### Finding the biaxial strain in the (110) plane that gives NaBiSeS (I4_1md) the wanted volume per atom

Task: find the biaxial strain in the (110) plane at which the volume per atom of NaBiSeS (I4_1md) reaches 25.49 Å³, within 0.03 Å³. We answer this with PBE calculations in CP2K. The available settings are -1.5, -1, -0.5 and 0 %. No other values can be used.

The search starts at 0 %, with a result of 25.83 Å³. The current value is too high. Because stretching a crystal usually gives it more volume, the next setting is -0.5 %. This run gives 25.65 Å³. From the last two runs, a straight line points to about -0.94 %. We use -1 %, the nearest available setting. The result is 25.48 Å³. We are close enough to 25.49 Å³ now, so we stop. In total we made three runs.